Matching a wanted formation energy within crystals of four elements

The question here is which of 12 crystals of four elements has a formation energy of -1.5485 eV/atom, within 0.1000 eV/atom. We calculate the formation energy for one candidate at a time, using MACE-MPA-0+D3(BJ) in MACE. The table below gives the mean nearest-neighbour distance for each candidate, taken from earlier calculations.

```json
[
  {"candidate": "Zn3Cd2HgSe6 (P3m1)", "mean nearest-neighbour distance (Å)": 2.53},
  {"candidate": "In7As2P3N2 (Cm)", "mean nearest-neighbour distance (Å)": 2.40},
  {"candidate": "LaGaB2O6 (R3)", "mean nearest-neighbour distance (Å)": 1.55},
  {"candidate": "LiInBi8Te14 (P2/m)", "mean nearest-neighbour distance (Å)": 3.05},
  {"candidate": "Mg2ZnCdO4 (Pm)", "mean nearest-neighbour distance (Å)": 1.99},
  {"candidate": "Li2CdSiO4 (C222_1)", "mean nearest-neighbour distance (Å)": 1.79},
  {"candidate": "LuAgSeO (I4_1md)", "mean nearest-neighbour distance (Å)": 2.30},
  {"candidate": "ScTaN2O (Cmmm)", "mean nearest-neighbour distance (Å)": 1.95},
  {"candidate": "AlGaIn2Se6 (P-6m2)", "mean nearest-neighbour distance (Å)": 2.56},
  {"candidate": "CaSbAsO6 (P312)", "mean nearest-neighbour distance (Å)": 1.94},
  {"candidate": "LaLuNb2O8 (C2)", "mean nearest-neighbour distance (Å)": 1.98},
  {"candidate": "In7BAs2P6 (Pm)", "mean nearest-neighbour distance (Å)": 2.43}
]
```

Earlier results suggest a useful rule for crystals of four elements: those with a larger mean nearest-neighbour distance mostly have a higher formation energy. The search followed this rule. The first candidate is In7As2P3N2, and its formation energy comes out as -0.0607 eV/atom. The result is above the target. We therefore pick Li2CdSiO4, whose mean nearest-neighbour distance is smaller at 1.79 Å, and obtain -2.3533 eV/atom. A linear estimate from the last two results gives a mean nearest-neighbour distance of about 2.00 Å. The closest remaining candidate is Mg2ZnCdO4, at 1.99 Å. It gives -2.0839 eV/atom. Since the value is too low, the next choice is LuAgSeO, with a larger mean nearest-neighbour distance of 2.30 Å. Its result is -1.5811 eV/atom. This crystal therefore meets the requirement, which completes the search after four runs.